Finding the biaxial strain in the (110) plane at which CuAs2O4 (P4_2/mbc) reaches a target volume per atom

At which biaxial strain in the (110) plane does the volume per atom of CuAs2O4 (P4_2/mbc) reach 14.43 Å³, within 0.03 Å³? We answer this with r2SCAN+D3(BJ) calculations in VASP 6.6.1. Only a fixed set of settings can be used. These are -1.5, -0.75, 0, +0.75 and +1.5 %.

The first run, at +1.5 %, gives 14.77 Å³. With the value too high, and knowing that stretching a crystal usually gives it more volume, we choose +0.75 %. This run gives 14.60 Å³. The linear estimate from the last two runs is about 0.00 %. The closest setting we can use is 0 %. There the result is 14.42 Å³. This meets the target. The search is over after three runs.